## Picking one of the crystals that contain bromine by its band gap

The task is to find, among 11 crystals that contain bromine, a crystal with a band gap of 3.913 eV give or take 0.200 eV. We work through the candidates one by one, using PBEsol in GPAW 26.7.0. Here are the values of formation energy for the candidates, known from earlier calculations.

```
candidate,structure,formation energy (eV/atom)
Ge4As2IBr,Cm,-0.0946
K2OsBr2Cl4,Imm2,-1.1566
CsRbPdBr6,F-43m,-1.1667
Cs2TeI3Br3,R3m,-1.1539
Cs3I2Br,P4/mmm,-1.7782
Na2BrF,P4/mmm,-1.9888
InAgBr2,R3m,-0.4612
Cs4Sn4BrCl11,Pm,-1.4881
CsCdBr3,P6_3/mmc,-1.4141
CuBr,P6_3/mmc,-0.2846
CsSnIBrCl,P4/mmm,-1.2817
```

Among crystals that contain bromine, a higher formation energy usually goes with a smaller band gap, according to earlier results. This helps us decide which candidate to try next. We begin with Na2BrF, which gives 4.504 eV. That is too high, so next we take a crystal with a higher formation energy: Cs3I2Br, whose formation energy is -1.7782 eV/atom. It gives 3.795 eV. This is the crystal we were looking for.